### Film height of Hf3TaSe2S6 (single layer) as a function of biaxial strain in its plane

The aim of this series of runs is to find the biaxial strain in its plane at which the film height of Hf3TaSe2S6 (single layer) reaches 3.170 Å, within 0.010 Å. Each run is a PBEsol calculation in GPAW. Calculations in this data set can be run only at 0, +1.5, +3 and +6 %, and no intermediate settings are available.

The search begins at +1.5 %, where the result is 3.228 Å. This is too high, and a single run does not show which way to move, so a second run is made at +3 %, which gives 3.175 Å. With this the search was complete, since the result is within the tolerance.